### Worked example: the pressure at which BaS (rock salt) reaches a given band gap

Here the pressure is varied until the band gap of BaS (rock salt) lies within 0.01 eV of 1.96 eV. Every run uses PBEsol and the program VASP 6.6.1. It should be borne in mind that the computations are limited to 0, 2, 4 and 6 GPa.

The opening run is made at 0 GPa, and it returns 2.04 eV. The opening run, at an extreme setting, gave too high a value. That leaves settings on a single side. Next is 4 GPa, with a result of 1.90 eV.

A linear estimate from the last two runs puts the target at roughly 2.3 GPa. The nearest setting we can use is 2 GPa, and there the result is 1.96 eV. The value is now close enough to 1.96 eV, and no further runs are needed.

The table that follows lists each run in turn, in the order in which it was made.

| pressure (GPa) | band gap (eV) |
|---|---|
| 0 | 2.04 |
| 4 | 1.90 |
| 2 | 1.96 |